**Search for a surface energy target among films with (11-20) faces**

Among 9 films with (11-20) faces, a crystal is sought whose surface energy is 1.9 J/m² ± 0.1 J/m². Candidates are calculated one by one with PET-OMAD-S in UPET 0.3.1. Known mean nearest-neighbour distance of the candidates (earlier calculations):

```
candidate,crystal structure,film,mean nearest-neighbour distance (Å)
Zn2SeS(11-20),R3m,7.8 Å,2.3028
MoSi3C4(11-20),P3m1,7.8 Å,1.8468
YInN2(11-20),R-3m,3.4 Å,2.1338
CaPbS2(11-20),R-3m,4.1 Å,2.6606
WN(11-20),WC type,8.6 Å,2.1130
In3Au2Sn(11-20),R3m,4.6 Å,2.8200
Pb2TeS(11-20),R-3m,4.4 Å,2.7863
AlInBiAs(11-20),R3m,11.2 Å,2.5681
MgZnSe2(11-20),P3m1,4.1 Å,2.4062
```

Rule from earlier results, limited to films with (11-20) faces: a larger mean nearest-neighbour distance mostly goes with a lower surface energy. This rule guides the choice.

Calculation begins with Pb2TeS(11-20), which gives 0.2 J/m². Since the value lies below the target, WN(11-20) is chosen for its smaller mean nearest-neighbour distance of 2.1130 Å. It yields 1.9 J/m². The tolerance is met, and this crystal is the one looked for. The search took two runs.